Picking one of the films with (11-20) faces to match a surface energy

The aim is to find, among 8 films with (11-20) faces, one with a surface energy of 0.618 J/m² (tolerance 0.020 J/m²). Each candidate is calculated in turn with PET-OMat-S in UPET 0.3.1. For reference, here is the mean nearest-neighbour distance of every candidate, taken from earlier calculations:

```
candidate         crystal structure   film  mean nearest-neighbour distance (Å)
Al3SbAs2(11-20)                P3m1  6.3 Å                                 2.50
TiWPC(11-20)                    R3m  7.8 Å                                 2.18
GaCuTe2(11-20)                 R-3m  6.0 Å                                 2.68
Si2Ge3C3(11-20)                P3m1  8.2 Å                                 1.93
MgCd2SeS2(11-20)               P3m1  8.4 Å                                 2.49
MnFeTe2(11-20)                P-3m1  8.3 Å                                 2.60
CuCl(11-20)                wurtzite  9.3 Å                                 2.25
Ga4InSb5(11-20)                 R3m  4.4 Å                                 2.67
```

The choice is guided by earlier results for films with (11-20) faces, where a larger mean nearest-neighbour distance mostly came with a lower surface energy.

1. The first run, for GaCuTe2(11-20), gives 0.335 J/m².
2. The result is too low. MnFeTe2(11-20), whose mean nearest-neighbour distance is 2.60 Å and so smaller, gives 0.469 J/m².
3. A straight line through the last two results puts the target at a mean nearest-neighbour distance of about 2.51 Å. The closest remaining candidate is Al3SbAs2(11-20) (2.50 Å), which gives 0.624 J/m².

Al3SbAs2(11-20) meets the target with 0.624 J/m², after three runs.